This search seeks the biaxial strain in the (001) plane for which the density of PrCo2Si2 (I4/mmm) equals 6.690 g/cm³ within 0.006 g/cm³. All runs are CHGNet 0.3.0 calculations in the chgnet package. Only the settings -1.6, -0.8, 0, +0.8 and +1.6 % are available for calculation.

A first calculation at 0 % gives 6.646 g/cm³. The search has so far given a value that is too low. We used the fact that stretching a crystal usually lowers its density to choose the next setting. That setting is -1.6 %. The result is 6.708 g/cm³. A straight line through the last two runs reaches the target at about -1.14 %. The nearest available setting is -0.8 %, which gives 6.676 g/cm³. The results for -1.6 % and -0.8 % lie on either side of the target of 6.690 g/cm³. These two settings are neighbours in the available set. Both results miss the tolerance. The nearer one belongs to -0.8 % and equals 6.676 g/cm³. The target would be reached at about -1.15 % on a straight line between them.